The aim is a crystal with a band gap of 0.84 eV, within 0.08 eV, chosen from 12 crystals that contain gallium. Candidates are calculated one by one with r2SCAN in VASP. I should add that the structures themselves were relaxed earlier with PBEsol, not with the method used for these values. What I have to start with is the mean atomic mass of each candidate, listed below.

<table>
<tr><th>candidate</th><th>structure</th><th>mean atomic mass (u)</th></tr>
<tr><td>CeGa2Ni2</td><td>I4/mmm</td><td>79.39</td></tr>
<tr><td>Y6ScGaN8</td><td>C2/m</td><td>47.51</td></tr>
<tr><td>Ga2InBi2P</td><td>I-4m2</td><td>117.20</td></tr>
<tr><td>Ga4SbAs2P</td><td>Pmm2</td><td>72.68</td></tr>
<tr><td>Ga4Sb3As</td><td>R3m</td><td>89.89</td></tr>
<tr><td>Al2Ga2AsP3</td><td>Amm2</td><td>45.16</td></tr>
<tr><td>Al2Ga2SbN3</td><td>Pm</td><td>44.65</td></tr>
<tr><td>AlGa2In3N6</td><td>Cm</td><td>49.58</td></tr>
<tr><td>GaIn3O6</td><td>R3</td><td>51.02</td></tr>
<tr><td>MgAlGa3CdO8</td><td>R3m</td><td>35.78</td></tr>
<tr><td>LaGaSb2</td><td>C222_1</td><td>113.04</td></tr>
<tr><td>Al3Ga2InAs4P2</td><td>P1</td><td>58.07</td></tr>
</table>

Within crystals that contain gallium, earlier results point to a trend: the mean atomic mass and the band gap mostly move in opposite directions. I choose the next candidate with this in mind. The first candidate is LaGaSb2. It gives 0.00 eV. The value falls short, so I look for a lower mean atomic mass and pick Ga4Sb3As, at 89.89 u. Its result is 0.00 eV. Too low, then. I move to Ga4SbAs2P, whose mean atomic mass is lower at 72.68 u, and get 0.67 eV. That is too low, so I turn to a crystal with a lower mean atomic mass: Al3Ga2InAs4P2, at 58.07 u. It gives 1.38 eV. Let me sum up where the search stands after four runs. Judging by the results and the rule I followed, the mean atomic mass I need lies between 58.07 u and 72.68 u. No candidate left untried has a mean atomic mass in that window. The best I found was 0.67 eV, for Ga4SbAs2P.